For CsCSN (Pnma), the biaxial strain in the (001) plane giving a density of 3.14 g/cm³, to within 0.01 g/cm³, was sought through a series of calculations with PBEsol in VASP 6.6.1. At no setting other than -1, -0.5, 0, +0.5 and +1 % was a run possible.

The search began at 0 %, where the calculation gave 3.10 g/cm³. The value so far was too low. Since stretching a crystal usually lowers its density, the next run used -1 %, which gave 3.14 g/cm³. With this value inside the tolerance, the search was complete after two runs.